The aim is to find the pressure at which Al2AsP (R3m) attains a volume per atom of 20.95 Å³ (tolerance 0.09 Å³). Calculations with LDA in SIESTA 5.4.2 are used to answer this. Results can be obtained at 0, 2, 4 and 8 GPa. Intermediate or additional settings are not available.

At 0 GPa, the initial calculation yields 21.43 Å³. At this stage the result is too high. It is known that pressure lowers the volume per atom. The search therefore moves to 4 GPa, where the value is 20.47 Å³. The straight line through the previous two results meets the target at about 2.0 GPa. Taking the nearest available setting, 2 GPa, the value obtained is 20.93 Å³. The target is thereby reached within the tolerance, which ends the search after a total of three runs.